Target: a formation energy of -0.440 eV/atom, within 0.040 eV/atom, for one of 11 crystals of space group P-42m. Calculations are done one at a time with r2SCAN in GPAW.

Known mean nearest-neighbour distance values for the candidates, from earlier calculations:

```
candidate     mean nearest-neighbour distance (Å)
ScAl2GaN4                                    1.94
Al2GaInN4                                    1.95
Na2HgI4                                      2.93
Al4SbAsP2                                    2.44
Zr3HfO8                                      2.06
Al4Bi2SbAs                                   2.60
YAl2GaN4                                     1.97
Cu2HgI4                                      2.66
NaLiTiCu2Se4                                 2.48
AlGa2InSb4                                   2.69
In2CdSe4                                     2.62
```

Earlier results for crystals of space group P-42m show that those with a larger mean nearest-neighbour distance mostly have a higher formation energy. This guides the choice.

Beginning with AlGa2InSb4 gives -0.241 eV/atom. Since the value is too high, a crystal with a smaller mean nearest-neighbour distance is chosen next. This is In2CdSe4, with 2.62 Å, and it gives -0.732 eV/atom. The last two results, joined by a straight line, point to a mean nearest-neighbour distance of about 2.66 Å. Taking Cu2HgI4, at 2.66 Å, gives -0.423 eV/atom. This is the crystal that was looked for, so the search stops here.